Finding the share of Nb replaced by Ti that gives ZrNbN2 (P4/mmm) the density we want

At which share of Nb replaced by Ti does ZrNbN2 (P4/mmm) reach a density of 6.941 g/cm³, within 0.070 g/cm³? I worked this out with PBEsol calculations in the unnamed code. Keep in mind that the calculations can only be done at 0, 33.3, 66.7 and 100 %.

First I tried 0 % and got 7.916 g/cm³. After the first result came back too high at an end of the range, the search could only go one way. 66.7 % was next in line and returned 6.981 g/cm³. That was close enough, so the search ended after two runs.